We seek the biaxial strain in the (10-10) plane at which IrRu6 (P-3m1) has a mean nearest-neighbour distance of 2.649 Å, to within 0.002 Å. The mean nearest-neighbour distance is calculated with PBEsol using VASP 6.6.1. Consider only -0.8, 0, +0.8 and +1.6 %, since runs at any other setting are not possible here.

The run at 0 % returns 2.629 Å.

The current result is too low. It is known that stretching a crystal usually moves its atoms apart. The search therefore moves to +0.8 %, which gives 2.641 Å.

From the last two runs, a linear estimate gives +1.33 %. The run at the nearest setting, +1.6 %, yields 2.650 Å.

Since this agrees with the target 2.649 Å within the tolerance, the search stops here.

For reference, every run is collected in the following table, in order of execution.

```
strain (%)  mean nearest-neighbour distance (Å)
0                                         2.629
0.8                                       2.641
1.6                                       2.650
```